The question is at which pressure the volume per atom of Ag (hcp) reaches 16.642 Å³. A tolerance of 0.030 Å³ is allowed. Calculations with EAM in LAMMPS answer it. We can run the calculation at 0, 1.5, 3 and 4.5 GPa, and at no other setting.

The first run is at 0 GPa. It gives 17.099 Å³. The value so far is too high. We know that pressure lowers the volume per atom. The next setting is therefore 1.5 GPa. It gives 16.862 Å³. Draw a straight line through the last two points. It meets the target near 2.9 GPa. At 3 GPa, the closest setting, we get 16.642 Å³. This is close enough. The search is complete after three runs.